## Adjusting the ionisation energy of GeSnSe2 (single layer) by biaxial strain in its plane

Calculations with rev-vdW-DF2 in Quantum ESPRESSO 7.5 are carried out at several settings of biaxial strain in its plane in order to determine where the ionisation energy of GeSnSe2 (single layer) reaches 5.255 eV, within 0.020 eV. Runs can be carried out at 0, +1.5, +3 and +4.5 % only.

The search begins at 0 %, where the result is 4.953 eV. At the extreme setting used first, the computed value is too low. The remaining settings lie on a single side, and +3 % is taken next. It gives 5.241 eV. This value agrees with the target of 5.255 eV within the tolerance, so no further run is required.